Using VASP 6.6.1 with PBE, we search for the biaxial strain in the (10-10) plane at which CoAuSi4 (R-3m) has a mean nearest-neighbour distance of 2.3585 Å, to within 0.0006 Å. Runs can be done at -0.8, 0, +0.8 and +1.6 %, but not at any setting in between or beyond.

The first run, at 0 %, gives 2.3569 Å. Physics helps here: stretching a crystal usually moves its atoms apart. As the current value is too low, we move to +1.6 %. The result is 2.3638 Å. The target lies between the results at 0 % and +1.6 %, so the next run is at +0.8 %, between the two. It gives 2.3599 Å. The search ends without a match. The neighbouring settings 0 % and +0.8 % give results on either side of 2.3585 Å, and neither falls within the tolerance. Closest is +0.8 %, at 2.3599 Å. Drawing a straight line between them puts the target at roughly +0.43 %.